**Tuning the band gap of HfSi5N8 (I-4) by biaxial strain in the (001) plane**

Goal: the biaxial strain in the (001) plane at which the band gap of HfSi5N8 (I-4) reaches 2.98 eV, within 0.02 eV. Calculations use PBEsol in GPAW 26.7.0. The available settings are 0, +1, +2 and +3 %. No others can be run.

First setting +2 %. The value comes out as 3.16 eV. Above target. With one point the trend is unknown, so 0 % is tried next. Result: 3.32 eV. The value moved away from the target. +3 %, on the other side, gives 2.98 eV. This is close enough. The search is complete after three runs.

Each run from the steps above is listed here. The order is the order of the runs.

```
strain (%)  band gap (eV)
2                    3.16
0                    3.32
3                    2.98
```